## Finding a crystal with a target minimum direct gap among crystals of two elements

The task is to find which of 15 crystals of two elements has a minimum direct gap of 5.080 eV, within 0.300 eV. The minimum direct gap is calculated for one candidate at a time with HSE03 in VASP 6.6.1. The geometries used here come from an earlier relaxation with LDA. For every candidate, the mean atomic mass is known beforehand and given below.

| candidate | structure | mean atomic mass (u) |
|---|---|---|
| CdS | wurtzite | 72.23 |
| CeO2 | fluorite | 57.37 |
| MgS | wurtzite | 28.18 |
| TiO2 | I4_1/amd | 26.62 |
| LiF | rock salt | 12.97 |
| SnO2 | I4_1/amd | 50.24 |
| HfO2 | fluorite | 70.16 |
| HfO2 | I4_1/amd | 70.16 |
| NaF | rock salt | 20.99 |
| ZrO2 | I4_1/amd | 41.07 |
| Cu2O | Pn-3m | 47.70 |
| GeO2 | I4_1/amd | 34.88 |
| GeSe | rock salt | 75.80 |
| TiO2 | C2/m | 26.62 |
| HgS | wurtzite | 116.33 |

For crystals of two elements, earlier results suggest that the minimum direct gap is mostly smaller when the mean atomic mass is higher. The choice of candidates follows this trend.

1. The first candidate is CdS, and its minimum direct gap comes out as 2.139 eV.
2. That is too low, so the next candidate has a lower mean atomic mass: Cu2O, with 47.70 u. It gives 1.965 eV.
3. Here the rule of thumb fails: the result for Cu2O lies further from the target. The mean atomic mass is only part of the picture, and the search continues. Since the value is too low, we pick LiF, whose mean atomic mass is lower at 12.97 u. The calculation gives 11.950 eV.
4. Fitting a straight line to the last two results places the target at a mean atomic mass of about 36.87 u. GeO2, at 34.88 u, is the closest of those left, and its result is 5.011 eV.

That settles it after four runs: this crystal is the one we were looking for.